At which biaxial strain in the (010) plane does the strain normal to the plane of InTlTeSe (Ima2) reach 1.2 %, within 0.2 %? Calculations with PET-OMAD-S in UPET answer this. Calculations can be run at -2, -1, +1 and +2 % and at no other settings.

Starting at -1 %, the result is 0.9 %. The value is too low, and a crystal that is stretched in a plane usually gets thinner across it. The next setting is therefore -2 %, with a result of 1.8 %. The search ends without a match: the results for -2 % and -1 %, adjacent settings, lie on either side of 1.2 %, yet both miss the tolerance. -1 % comes closest, giving 0.9 %. Interpolating linearly between them gives about -1.3 %.